Finding the biaxial strain in the (001) plane that gives BaSrSi4 (I-4m2) a chosen density

Using PBEsol in GPAW, we look for the biaxial strain in the (001) plane that brings the density of BaSrSi4 (I-4m2) to 4.034 g/cm³, within 0.010 g/cm³. Keep in mind that the settings are fixed in advance. Only -1.5, -0.75, 0, +0.75 and +1.5 % can be used.

We start at +1.5 %. This gives 3.882 g/cm³. To correct a value that is too low, we use the fact that stretching a crystal usually lowers its density. This leads to +0.75 %, and the run gives 3.930 g/cm³. A linear estimate from the last two runs puts the target near -0.87 %. The nearest setting we can use is -0.75 %. It gives 4.028 g/cm³. This meets the tolerance, and the search finishes.